Tuning the volume per atom of CoNiPd2Ge4 (Pm) by biaxial strain in the (001) plane

At which biaxial strain in the (001) plane does the volume per atom of CoNiPd2Ge4 (Pm) reach 14.85 Å³, within 0.01 Å³? This is determined by calculations with MACE-MPA-0 in MACE 0.3.16. Only the settings -1.5, -1, -0.5 and 0 % are available for calculation.

The first run is made at 0 %. Result: 14.92 Å³. The value so far is too high. Since stretching a crystal usually gives it more volume, the next setting was taken on the side this indicates: −0.5 %, which gave 14.85 Å³. The value is within the tolerance, and the search was stopped here, after two runs.